Among 15 crystals of two elements, we seek one whose minimum direct gap is 4.12 eV, to within 0.09 eV. Each candidate is calculated in turn with HSE06+D3(BJ), using VASP.

The mean atomic mass of each candidate is already known and is listed below.

```
candidate    structure  mean atomic mass (u)
Se2C            rutile                 56.65
CdSe         NiAs type                 95.69
MoO2               R3m                 42.65
CdSe       zinc blende                 95.69
H4C5            P2_1/c                  7.12
HgS             P3_221                116.33
ZnS             P6_222                 48.72
CS2             rutile                 25.38
SnS2            P6_3mc                 60.94
CdSe          wurtzite                 95.69
TiO2               R3m                 26.62
WO2                R3m                 71.95
InS                R3m                 73.44
CdSe          P6_3/mmc                 95.69
CrO2               R3m                 28.00
```

Among crystals of two elements, a higher mean atomic mass has mostly gone together with a smaller minimum direct gap in earlier results. We use this tendency to choose among the candidates. Starting with ZnS, we obtain 3.12 eV. The value lies below the target, which points to a crystal with a lower mean atomic mass. For H4C5, with 7.12 u, the result is 4.06 eV. The value is within the tolerance of the target, and this crystal is the one sought.